### Finding the pressure that gives TaNbCN (Cm) a target lattice parameter b

For TaNbCN (Cm) we ask which pressure gives a lattice parameter b of 3.0006 Å within 0.0010 Å. The answer comes from a series of PBE calculations carried out in VASP. We can only run the calculation at the following settings: 0, 1.5, 3, 4.5 and 6 GPa.

Our first calculation is at 0 GPa. It gives 3.0057 Å.
So far the result is too high. We know that pressure usually shortens the lattice parameters, and this tells us which side to move to. The next setting is 3 GPa, and it gives 2.9949 Å.
From the last two runs, a straight line suggests 1.4 GPa. We take the nearest available setting, 1.5 GPa, and obtain 3.0002 Å.
This matches the target of 3.0006 Å within the tolerance, so the search stops after three runs.